## Which of the crystals that contain bismuth has the wanted mean nearest-neighbour distance

Search among 11 crystals that contain bismuth for a mean nearest-neighbour distance of 2.84 Å, tolerance 0.02 Å. Each candidate run separately with r2SCAN+D4 in VASP. Known mean atomic mass for each candidate:

```
candidate    structure  mean atomic mass (u)
Bi2Te            P-3m1                 181.9
BiTeI           P6_3mc                 154.5
BiSbTe2S           R3m                 123.6
BiSbBr2O2         Imma                  87.1
BiSbS3             R3m                  85.4
Bi3Se4            R-3m                 134.7
BiCl              C2/m                 122.2
Cd3Bi2S2Cl8       C2/m                  73.5
Bi3SbTe6            Pm                 151.4
Bi4SeS3Cl4          Pm                  96.1
GdBi         rock salt                 183.1
```

We pick using a trend seen before in crystals that contain bismuth. Those with a higher mean atomic mass mostly have a larger mean nearest-neighbour distance. The trend is not assumed beyond crystals that contain bismuth.

1. Started with Bi2Te. Got 3.10 Å.
2. Over target, so lower mean atomic mass next. Candidate Bi3Se4, mean atomic mass 134.7 u. Result: 2.90 Å.
3. Linear estimate: mean atomic mass near 120.5 u. Nearest remaining candidate is BiCl, at 122.2 u. Got 2.83 Å.

So this crystal meets the target of 2.84 Å. Search finished after three runs.